### Biaxial strain in the (001) plane and the strain normal to the plane of Ga2SbAs (P-4m2)

Goal: find the biaxial strain in the (001) plane at which the strain normal to the plane of Ga2SbAs (P-4m2) reaches -1.0 %, within 0.2 %. Calculations with r2SCAN+SOC in the unnamed plane-wave code are used to answer this. Only -2.4, -1.2, +1.2 and +2.4 % are available as settings for the runs.

Run 1, at -1.2 %, comes out at 1.0 %. Result too high at this point. It is known that a crystal that is stretched in a plane usually gets thinner across it. Following that, +1.2 % was tried and gave -1.0 %. This meets the tolerance. Search finished.